# Search for the pressure at which Na2Se (antifluorite) reaches a given volume per atom

Goal: a volume per atom of 24.9 Å³ for Na2Se (antifluorite), within 0.1 Å³, by varying the pressure. All runs use PBEsol in VASP. The available settings are 0, 1, 2 and 3 GPa. Runs at other settings are not possible.

The search starts at 2 GPa with a result of 24.1 Å³. So far the value is too low. Given that pressure lowers the volume per atom, 1 GPa is run next and produces 24.9 Å³. With this result inside the tolerance, the search for 24.9 Å³ is complete.